## Searching crystals that contain vanadium for a target formation energy

Target: a formation energy of 0.78 eV/atom, within 0.05 eV/atom, among 8 crystals that contain vanadium. Candidates were calculated one by one with PET-MAD-S 1.6 in UPET. The volume per atom of each candidate is already known from earlier calculations:

\begin{tabular}{lrr}
\hline
candidate & structure & volume per atom (Å³) \\
\hline
NbV2N3 & P-6m2 & 9.33 \\
V2WGe6 & C222 & 14.53 \\
Ta4V3C7 & R-3m & 10.20 \\
TaVSnC & Pmm2 & 17.35 \\
NbV3C2N2 & Pmm2 & 9.45 \\
Zr2TiVSi4 & Pmmm & 15.87 \\
ZrVP & Pnma & 15.35 \\
VSiGe & I4mm & 13.32 \\
\hline
\end{tabular}

The choice is guided by earlier results for crystals that contain vanadium: in these, a larger volume per atom usually comes with a higher formation energy.

We began with Zr2TiVSi4, which gives -0.41 eV/atom.

Since the value falls short, we chose TaVSnC, with a larger volume per atom of 17.35 Å³, and obtained 0.78 eV/atom.

That identifies the crystal sought, and no further candidates are needed.